Target: a mean nearest-neighbour distance of 2.0004 Å for Sc3GaO6 (R3), give or take 0.0030 Å. The setting to find is the pressure. Calculations are done with CHGNet 0.3.0 in the chgnet package. The available settings are 0, 5, 10 and 20 GPa. There are no runs at any other setting.

First run, at 10 GPa: 1.9829 Å.

We know that pressure usually brings the atoms closer together. With the current value too low, that points to 0 GPa, and the run there gives 2.0219 Å.

On a straight line through the last two results, the target sits at about 5.5 GPa. At 5 GPa, the nearest setting, we get 2.0017 Å.

That is close enough to 2.0004 Å, within the tolerance, so the search ends after three runs.